I wanted to find the share of Rb replaced by K at which RbCdCl3 (cubic perovskite) had a lattice parameter a of 5.2747 Å, to within 0.0010 Å, and ran MACE-MPA-0 calculations in MACE 0.3.16 to find it. Only the settings 0, 25, 50, 75 and 100 % were available for runs, so I could not check anything in between.

At 50 %, the first result was 5.2808 Å. Too high, and one point was not enough to know the direction. A second run at 0 % gave 5.2940 Å. Drawing a straight line through the last two results put the target at roughly 73 %, so I ran the closest available setting, 75 %. It gave 5.2742 Å. This was within tolerance. The run at 75 % gave 5.2742 Å, close enough to 5.2747 Å, and the search took three runs.